For KCl (rock salt), the share of K replaced by Cs was varied to bring the lattice parameter a to 6.2867 Å, within 0.0400 Å. Each run was a PET-MAD-S 1.6 calculation in UPET 0.3.1. For this question, the available settings were 0, 25, 50, 75 and 100 %, and each run used one of these values.

The search began at 25 %, with a result of 6.5347 Å. The value was above the target. Since one run could not show the direction, a second run was made at 50 %, which gave 6.7193 Å. The change moved away from the target, so I went to the other side, to 0 %. It gave 6.2876 Å. This met the target of 6.2867 Å within the tolerance, so the search was complete.